The aim was to find the pressure at which the volume per atom of Mg4CdO5 (Immm) reached 9.959 Å³ within 0.020 Å³. This was determined from PBEsol calculations in VASP. The grid of settings comprised 0, 2, 4 and 8 GPa only.

A first calculation was made at 0 GPa and gave 10.196 Å³. The run so far had given a value that was too high. The next setting, 2 GPa, was taken on the side indicated because pressure lowers the volume per atom. It yielded 10.069 Å³.

According to a linear estimate based on the last two runs, the target lay at about 3.7 GPa. The next run was therefore made at 4 GPa, giving 9.950 Å³. The result met the target of 9.959 Å³ within the tolerance, so no further runs were made.

For reference, the runs were collected in the table below, arranged in the sequence in which they were made.

```
pressure (GPa),volume per atom (Å³)
0,10.196
2,10.069
4,9.950
```